### Searching crystals of three elements for a specified electronic permittivity

The task is to find which of 10 crystals of three elements has an electronic permittivity of 4.592, within 0.200. The electronic permittivity is calculated for one candidate at a time with PBE in VASP. The band gap of each candidate is known from earlier calculations and is listed below.

| candidate | structure | band gap (eV) |
|---|---|---|
| CaCdF4 | R-3m | 4.233 |
| Li4PH | I4_1/a | 1.192 |
| SnSiO4 | I-4 | 3.166 |
| Al7GaN8 | Pm | 3.686 |
| BaCaF4 | P4/mmm | 6.254 |
| TaAlO4 | P-4m2 | 2.985 |
| Mg3ZnO4 | P-43m | 2.648 |
| Ba2TiO4 | I4/mmm | 1.793 |
| YNbO4 | P-4m2 | 1.694 |
| Mg3ZnO4 | Amm2 | 2.471 |

The selection relies on a trend seen in earlier results for crystals of three elements: a larger band gap mostly accompanies a lower electronic permittivity. The search begins with YNbO4, which gives 6.603. As the result lies above the target, Al7GaN8 is chosen next for its larger band gap of 3.686 eV. It yields 4.689. This meets the target within the tolerance, and the crystal sought is thus identified.